Among 9 crystals that contain phosphorus, one with a cohesive energy of 3.86 eV/atom (tolerance 0.04 eV/atom) is wanted. Candidates are calculated singly with RPA@HF in VASP. Structure relaxation was done earlier, with r2SCAN.

Known values of the mean atomic mass for the candidates:

| candidate | structure | mean atomic mass (u) |
|---|---|---|
| InP | zinc blende | 73 |
| InPSe2S2 | C2 | 61 |
| GaP | zinc blende | 50 |
| GaP | wurtzite | 50 |
| BP | zinc blende | 21 |
| NaPN2 | I-42d | 20 |
| Al3InP4 | Pmm2 | 40 |
| BeAl2SiP4 | I-42m | 27 |
| AlInAsP | P3m1 | 62 |

Earlier results for crystals that contain phosphorus show that those with a higher mean atomic mass mostly have a lower cohesive energy. This guides the choice of the next candidate. The first candidate is InPSe2S2, with a cohesive energy of 2.87 eV/atom. That is too low, so a crystal with a lower mean atomic mass comes next: BeAl2SiP4, with a mean atomic mass of 27 u. It gives 3.93 eV/atom. The result is above the target. We move to a higher mean atomic mass and try Al3InP4 (40 u), which gives 3.71 eV/atom. The search was aimed at 3.86 eV/atom and is now closed without a result. Going by the results and the rule used to pick candidates, the mean atomic mass should lie between 27 u and 40 u. No untried candidate sits in that interval. The best approach came from BeAl2SiP4, with 3.93 eV/atom.